The biaxial strain in the (0001) plane needed for a set density of NbMoS4 (P-6m2)

At which biaxial strain in the (0001) plane does the density of NbMoS4 (P-6m2) reach 4.892 g/cm³, within 0.020 g/cm³? Answered by GFN1-xTB calculations in tblite 0.8.0. The settings are limited to 0, +1.5, +3 and +4.5 %.

Run 1, at 0 %, gives 5.150 g/cm³. Stretching a crystal usually lowers its density. With the value too high, this points to +1.5 %, which gives 5.018 g/cm³.

A straight line through the last two results points to about +2.9 %. +3 % is the nearest setting and gives 4.894 g/cm³. The target of 4.892 g/cm³ is met within tolerance, so the search stops here.